Crystals that contain magnesium: search for a prescribed maximum zone-centre phonon frequency without LO shift

This section describes a search among 14 crystals that contain magnesium for one whose maximum zone-centre phonon frequency without LO shift equals 161.71 cm⁻¹, within 30.00 cm⁻¹. Each candidate is calculated individually with SevenNet-l3i5 in SevenNet.

Earlier calculations provide the mean nearest-neighbour distance for every candidate, as summarised in the following table.

| candidate | structure | mean nearest-neighbour distance (Å) |
|---|---|---|
| MgZn4O5 | R-3m | 2.1549 |
| Mg3CdCu2Te6 | Pm | 2.7259 |
| Mg3HgF8 | C2/m | 2.0400 |
| KMg2BO3F2 | R32 | 1.7803 |
| MgCuGeSnO6 | R3 | 1.9765 |
| Mg2HgO3 | Cm | 2.0298 |
| Y6MgAg | P-6m2 | 3.3862 |
| Mg2ZnCuO4 | P4mm | 2.1175 |
| MgZnSe2 | P6_3mc | 2.5144 |
| Mg4SiSnO8 | P3m1 | 1.8778 |
| MgAl4CuO8 | F-43m | 1.9377 |
| MgHf2ZnO6 | R3 | 2.0488 |
| CaMg2Sb2 | P-3m1 | 2.9535 |
| Ca2MgZn3O6 | R3 | 2.0305 |

Earlier results for crystals that contain magnesium show that those with a larger mean nearest-neighbour distance mostly have a lower maximum zone-centre phonon frequency without LO shift. This relation is used to guide the choice of candidates.

The search begins with KMg2BO3F2. Its maximum zone-centre phonon frequency without LO shift is calculated to be 1242.64 cm⁻¹. Being above the target, this result points to a crystal with a larger mean nearest-neighbour distance. CaMg2Sb2, whose mean nearest-neighbour distance is 2.9535 Å, gives 210.65 cm⁻¹. This is too high, so a crystal with a larger mean nearest-neighbour distance is chosen next: Y6MgAg, with a mean nearest-neighbour distance of 3.3862 Å. It gives 150.55 cm⁻¹. This crystal is therefore the one sought, and the search ends after three runs.